The aim was a mean nearest-neighbour distance of 3.3493 Å for ThPb (R-3m), to within 0.0020 Å, by adjusting the thickness of a film with (11-20) faces. The calculations used MACE-MPA-0 in MACE. It should be said that the calculations are restricted to 3.5, 5.2, 7 and 8.7 Å.

At 7 Å, the calculation gives 3.3528 Å. That is too high, and a single run does not show which way to go, so the next run was at 5.2 Å. It gave 3.3482 Å. This meets the target within the tolerance. The search is complete after two runs.